**Finding the biaxial strain in the (0001) plane at which Pb5Te2Se3 (R-3m) reaches a chosen volume per atom**

Calculations with r2SCAN in VASP 6.6.1 are used to find out which biaxial strain in the (0001) plane brings the volume per atom of Pb5Te2Se3 (R-3m) to 31.31 Å³, to within 0.04 Å³. It should be kept in mind that runs are possible only at -2.4, -1.6, -0.8 and 0 %.

The search starts at -1.6 %, where the result is 31.06 Å³.

The current result is too low. From physics it is known that stretching a crystal usually gives it more volume. Following this, the next run used -0.8 % and gave 31.31 Å³. With this value inside the tolerance, the search is finished.